**Adjusting the band gap of SrC2 (I4/mmm) by varying the strain along [110] under uniaxial stress**

Our question concerns SrC2 (I4/mmm): for which strain along [110] under uniaxial stress is its band gap equal to 3.616 eV, within a tolerance of 0.007 eV? We answer it by calculation, using GPAW with PBE0@PBE. All structures had been relaxed beforehand, using r2SCAN. It should be kept in mind that runs are possible at -2, -1, 0, +1 and +2 % and at no other settings.

The first run, at 0 %, gives 3.662 eV. This is too high. Since a single run does not tell us in which direction to go, we make a second run at -1 %, which gives 3.631 eV. The last step went in the right direction but not far enough, so we go further, to -2 %. This gives 3.598 eV. No available setting gives a result within the tolerance. The neighbouring settings -2 % and -1 % give results on either side of the target of 3.616 eV, yet both miss it. Of these, -1 % comes closest, with 3.631 eV. Interpolating linearly between them, we would expect the target at about -1.5 %.